We want the share of N replaced by As at which AlGa2N3 (Pm) has a Young's modulus of 97 GPa, within 1 GPa. To find it, runs are made with PET-OMat-S in UPET. Calculations can be run only at the following settings: 33.3, 66.7, 83.3 and 100 %.

The search starts at 83.3 %. The result there is 102 GPa. The result exceeds the target, but it does not tell us which way to go. A second run at 33.3 % gives 120 GPa. The last two points, joined by a straight line, reach the target at about 97 %. The closest available setting, 100 %, gives 97 GPa. The value lies inside the tolerance, so the search finishes with three runs.

The following table summarises each run in turn, in the order in which the calculations were done.

| share replaced (%) | Young's modulus (GPa) |
|---|---|
| 83.3 | 102 |
| 33.3 | 120 |
| 100 | 97 |